The aim is the biaxial strain in the (001) plane at which the mean nearest-neighbour distance of Li2CN2 (I4/mmm) comes to 1.5712 Å, within 0.0004 Å. The runs use PET-OMat-S in UPET. No setting other than -1, -0.5, 0, +0.5 and +1 % can be run.

At 0 %, the first run yields 1.5725 Å. So far the result is too high. Because stretching a crystal usually moves its atoms apart, the search moves to −1 %. The result there is 1.5682 Å. Drawing a straight line through the last two points puts the target near −0.30 %. At −0.5 %, the nearest available setting, the value is 1.5704 Å. Between −0.5 % and 0 % the result crosses 1.5712 Å, yet neither setting falls within tolerance. The nearer of the two is −0.5 %, giving 1.5704 Å. Interpolating linearly between them gives about −0.31 % for the target.